The search covers 10 crystals that contain cadmium and looks for an effective electron mass of 0.591 mₑ ± 0.010 mₑ. Each candidate gets its own PBE calculation in VASP 6.6.1. Earlier calculations supply the band gaps listed here for all candidates.

```
candidate            band gap (eV)
Sr3CdF8 (Pm-3m)               4.74
MgCd5Te3Se2S (Cm)             0.53
CdSi2PbO7 (C2)                1.09
Mg2Cd3TeSe4 (Cm)              1.04
MgZn4CdSe2S4 (C222)           1.59
Cd5Te2Se2S (Cm)               0.38
Ga2Cd3SnO8 (Cm)               0.42
Mg3Cd3TeS5 (P31m)             1.65
Al2CdS4 (I-4)                 2.72
Mg5Cd5Se8S2 (Cm)              1.24
```

Earlier results on crystals that contain cadmium guide the selection. Where the band gap is larger, the effective electron mass is mostly larger as well.

We start with Ga2Cd3SnO8. Its effective electron mass comes out as 0.133 mₑ. Since the value is too low, we choose Sr3CdF8, whose band gap is larger at 4.74 eV. Its result is 0.590 mₑ. The result matches the target of 0.591 mₑ within the tolerance. This is the crystal the search looks for.